The goal is a lattice parameter a of 6.3022 Å, within 0.0200 Å, for In2Au (antifluorite). The setting to adjust is the share of In replaced by Pd, and each run uses r2SCAN in the unnamed plane-wave code. The settings that can be run are 0, 12.5, 50, 87.5 and 100 %, and nothing in between.

The search begins at 87.5 %, which gives 6.1501 Å. The value is too low. One run alone does not tell the direction, so we try 50 % next and get 6.2947 Å. That is close enough to 6.3022 Å to lie within the tolerance, so the search stops after two runs.